**Search over share of Ti replaced by Hf for a target formation energy of Ba2SrTi3O9 (Cmmm)**

Calculations with PBE in VASP 6.6.1 are used to find the share of Ti replaced by Hf at which the formation energy of Ba2SrTi3O9 (Cmmm) comes to −3.137 eV/atom, within 0.010 eV/atom. The choice of setting is confined to 0, 33.3, 66.7 and 100 %, as runs cannot be performed anywhere else.

A first run was made at 66.7 %, giving −3.304 eV/atom. This value is too low, and from a single run the direction of the correction cannot be told, so a second run was made at 100 %. It gave −3.397 eV/atom. A straight line through the last two runs reaches the target at about 7 %. The nearest available setting, 0 %, was run next and gave −3.132 eV/atom. As the target is reached within the tolerance, the search is stopped. Three runs were made in all.